### Search for a prescribed formation energy among crystals that contain molybdenum

rVV10 calculations in the unnamed plane-wave code, one candidate at a time, are used to find which of 15 crystals that contain molybdenum reaches a formation energy of -1.068 eV/atom within 0.040 eV/atom. Each candidate's volume per atom, taken from earlier calculations, is listed in the table.

```
candidate    structure  volume per atom (Å³)
In8MoSe6S         P3m1                  29.4
MoSnTe4           P3m1                  29.9
ReMoTe4          P-6m2                  26.8
IrMoSe4           P2/m                  21.7
NbWMo2Se8         Pmm2                  21.7
W3MoS8           P-6m2                  18.6
ReMoS4           P-6m2                  18.5
TiMo3S8          P-6m2                  18.8
HfMo3Te8            Pm                  27.2
MoO3              Pnma                  12.9
WMoSe3S           P3m1                  20.6
Zr2MoSnSe8        P2/m                  25.8
WMoTe4          P2_1/m                  26.9
Ta2Mo2Te7Se         Pm                  26.5
NbMoS4            C2/m                  19.3
```

For crystals that contain molybdenum, earlier results link a larger volume per atom mostly to a higher formation energy. This guides the selection.

The calculation begins with Ta2Mo2Te7Se and yields -0.262 eV/atom. The value is too high. NbMoS4, with a smaller volume per atom (19.3 Å³), gives -1.060 eV/atom. This is the crystal sought, found after two runs.